The aim is to find the share of Sb replaced by As at which the lattice parameter c of BaMg2Sb2 (P-3m1) equals 7.941 Å to within 0.020 Å. Calculations were performed with LDA in Quantum ESPRESSO. The computed settings are restricted to 0, 25, 50, 75 and 100 %.

The initial calculation at 50 % yields 7.782 Å. Since the result falls short of the target and one run does not indicate the direction, a second calculation was made at 75 %. It yields 7.690 Å. A linear estimate based on the last two runs gives about 7 %. Of the available settings, 0 % is closest. It yields 7.975 Å. The target lies between the results at 0 % and 50 %, so the next run was made at 25 %, which gives 7.883 Å. The search ends without a setting within the tolerance. The target of 7.941 Å falls between the results at 0 % and 25 %, which are neighbours. Of these, 0 % comes closest with 7.975 Å. A linear estimate puts the target at about 9 %.